For Ga3In4AsP6 (Cm), I searched for the shear strain between [010] and [100] that brings the band gap to 1.11 eV ± 0.01 eV. All runs used r2SCAN in the unnamed plane-wave code. The available settings are limited to 0, +1.12, +2.25 and +3.38 %, and I have no runs at any other value.

I began with a run at +1.12 %, which gave 1.19 eV.
The value is above the target. To find the direction, I tried +3.38 %, which gave 1.11 eV.
The result lies within the tolerance of the target, so no further runs are needed.